Worked example: searching crystals that contain copper for a target mean nearest-neighbour distance

Our goal is a crystal with a mean nearest-neighbour distance of 2.2792 Å, allowing 0.0200 Å either way. There are 12 crystals that contain copper to choose from, and each calculation, done with PBE+D4 in VASP 6.6.1, covers one of them. Each candidate's mean atomic mass is known in advance and listed here.

| candidate | mean atomic mass (u) |
|---|---|
| Li2CuSb (Heusler) | 49.8 |
| CuCl2 (fluorite) | 44.8 |
| InCu2Ag (P4/mmm) | 87.4 |
| CuHgTeS (P3m1) | 105.9 |
| GaCuTeSe (P4/mmm) | 85.0 |
| Al2GaCu2 (P3m1) | 50.2 |
| InCuAgAu (P4/mmm) | 120.8 |
| Al5CuS8 (F-43m) | 32.5 |
| CuCl2 (C2/m) | 44.8 |
| Cu2SbI (P3m1) | 93.9 |
| CuCl2 (P4/mmm) | 44.8 |
| GaInCu2O4 (P-3m1) | 47.0 |

To choose the next candidate, we use a trend from earlier results for crystals that contain copper: where the mean atomic mass is higher, the mean nearest-neighbour distance is mostly larger too.

First up is CuHgTeS, with a result of 2.3812 Å. That's above the target. Next is Cu2SbI, whose mean atomic mass is lower at 93.9 u, and it gives 2.5386 Å. So Cu2SbI did not behave as the rule of thumb predicts. The mean atomic mass does not tell the whole story, but we continue the search. Since the result exceeds the target, the next candidate has a lower mean atomic mass. This is Al2GaCu2 (50.2 u), which gives 2.4491 Å. Since the result exceeds the target, the next candidate has a lower mean atomic mass. This is Al5CuS8 (32.5 u), which gives 2.2924 Å. So this crystal is the one we were looking for.